This search aims to find the strain along [010] under uniaxial stress at which RuAs2 (Pnnm) attains a mean nearest-neighbour distance of 2.479 Å, to within 0.002 Å, using r2SCAN calculations in the unnamed code. Only the settings -1.5, -0.75, 0, +0.75 and +1.5 % were available for the calculations, and any answer must be drawn from them.

At +0.75 %, the initial run gives 2.469 Å. The value so far was too low. Because stretching a crystal usually moves its atoms apart, the next run used +1.5 %, which gave 2.479 Å. The value is therefore acceptable, and the search concludes after two runs in total.